Among 13 films with (001) faces that contain germanium, which one has a work function of 4.563 eV to within 0.020 eV? We calculate the work function with PBE in GPAW, taking one candidate at a time.

As a starting point, earlier calculations supply the mean nearest-neighbour distance of each candidate, summarised below.

| candidate | crystal structure | film | mean nearest-neighbour distance (Å) |
|---|---|---|---|
| Ni2Ge(001) | Pnma | 7.3 Å | 2.389 |
| Ta3Ga2Si3Ge(001) | – | 13 Å, Ga at the surface | 2.618 |
| Ru2SiGe(001) | P2_1 | 14.5 Å | 2.419 |
| RhGe(001) | Pnma | 13.0 Å | 2.473 |
| PtRuSiGe(001) | P2_1 | 9.9 Å | 2.400 |
| RuGe(001) | P2_13 | 9.8 Å | 2.479 |
| Al2Mo3Ge4(001) | – | 12 Å, Al at the surface | 2.662 |
| NiRuSiGe(001) | P2_1/m | 19.4 Å | 2.361 |
| Co2SiGe(001) | P2_1 | 13.6 Å | 2.316 |
| MoGe(001) | P2_13 | 10.0 Å | 2.535 |
| MnGe(001) | P2_13 | 9.5 Å | 2.452 |
| MnNi2Ge2(001) | Cmcm | 9.9 Å | 2.387 |
| Ge(001) | Pm-3m | 13.5 Å | 2.672 |

To guide the choice, we rely on earlier results for films with (001) faces that contain germanium: in these, a larger mean nearest-neighbour distance is mostly found together with a smaller work function.

The first candidate is MnNi2Ge2(001). Its work function is 4.696 eV.

The result lies above the target, and we therefore turn to a crystal with a larger mean nearest-neighbour distance: MnGe(001), whose mean nearest-neighbour distance is 2.452 Å. It gives 4.360 eV.

From a straight line through the two latest results, the target should be near a mean nearest-neighbour distance of 2.413 Å. The nearest candidate left is Ru2SiGe(001), at 2.419 Å, with a result of 4.516 eV.

A linear estimate based on the last two points places the target at a mean nearest-neighbour distance of roughly 2.409 Å. We therefore calculate PtRuSiGe(001), whose mean nearest-neighbour distance of 2.400 Å is closest, and obtain 4.375 eV.

Here the rule of thumb fails, since PtRuSiGe(001) lies further from the target than before. Other factors besides the mean nearest-neighbour distance play a part, and the search continues. To raise the value, the next candidate is Ni2Ge(001), with a smaller mean nearest-neighbour distance, namely 2.389 Å. Its result is 4.572 eV.

With this value inside the tolerance, the search is complete after five runs, and this crystal is the one sought.